Goal: a band gap of 3.2 eV, to within 0.2 eV. The candidates are 11 crystals that contain oxygen. HSE06 calculations in VASP are run for one at a time. The structures were relaxed beforehand with PBEsol, a different method. Each candidate comes with a known mean atomic mass:

```
candidate    structure  mean atomic mass (u)
Ba2TaRuO6        Fm-3m                 65.27
SiSn3O8           Cmmm                 42.68
MoSeO            P2_13                 63.64
CeO2          I4_1/amd                 57.37
Ba3Ge2B6O16        P-1                 32.52
SiGeO4           I-4m2                 27.45
MgTi2GeO6           R3                 28.87
CaCrO4        I4_1/amd                 26.01
Ba2SrSn3O9        Cmmm                 57.49
PbSe2O5         P2_1/c                 55.64
ScInCu2O4         C2/m                 43.86
```

For crystals that contain oxygen, earlier results help. When the mean atomic mass is higher, the band gap is mostly smaller. The choice follows this trend. The search begins with Ba2TaRuO6. It gives 0.0 eV. Too low. We move to a lower mean atomic mass and pick SiSn3O8 (42.68 u). The result is 3.1 eV. That is close enough to 3.2 eV. The search ends after two runs.